At which biaxial strain in the (001) plane does the minimum direct gap of WMoO6 (Amm2) reach 3.26 eV, within 0.02 eV? Calculations with HSE06@PBE in GPAW 26.7.0 are used to answer this. The crystal structures had been relaxed beforehand with PBEsol. Calculations are available at -2, -1, 0, +1 and +2 % and at no other settings.

The search opens with a run at 0 %, which gives 3.03 eV.

The value falls short of the target, but one run alone does not reveal which way the setting should change. A second run at -2 % gives 3.25 eV. With 3.25 eV at -2 %, the target of 3.26 eV is reached within the tolerance. The search took two runs.